## Reaching a target formation energy in AlGa2InSb4 (Pm) by varying the share of Sb replaced by As

Which share of Sb replaced by As gives AlGa2InSb4 (Pm) a formation energy of -0.0206 eV/atom, within 0.0100 eV/atom? We find out by calculation with revPBE+D3(BJ) in the unnamed code. Only the settings 0, 25, 50, 75 and 100 % are open to us.

At 50 %, the first run yields -0.1008 eV/atom. This value is too low. One run does not show which way to go. So a second run is made at 100 %, and it gives -0.2336 eV/atom. Fitting a straight line to the last two runs gives about 20 %. So the next run is at 25 %. It gives -0.0390 eV/atom. The last step went the right way but not far enough. So the next run is at 0 %, further on. It gives -0.0142 eV/atom. The result is close enough to -0.0206 eV/atom. The search is complete after four runs.